This page follows a search among 12 crystals of space group I-4m2 that contain carbon for a density of states near the Fermi level of 0.192 states/eV per atom, within 0.020 states/eV per atom. Each candidate gets its own r2SCAN calculation in the unnamed plane-wave code.

Earlier calculations give the mean nearest-neighbour distance for every candidate, as the following table shows.

```
candidate,mean nearest-neighbour distance (Å)
Ti4CN2,2.0728
Si2Pb3C,2.5311
Zr4CN2,2.2655
Si2Sn3C,2.4368
Ge2SnPb2C,2.5203
Zr2Mo2CN,2.0873
TaNb2VC4,2.1823
TiTaNb2C4,2.1980
NbVC,2.0268
TiMoC,2.0370
VMoC,1.9993
V2Ge2SnC,2.2533
```

The choice of candidates follows earlier results for crystals of space group I-4m2 that contain carbon, in which those with a larger mean nearest-neighbour distance mostly show a lower density of states near the Fermi level.

We begin with V2Ge2SnC and obtain a density of states near the Fermi level of 0.603 states/eV per atom.

Too high, so we pick Si2Pb3C, with a larger mean nearest-neighbour distance of 2.5311 Å, and get 0.191 states/eV per atom.

That makes this crystal the one we want, and we stop here.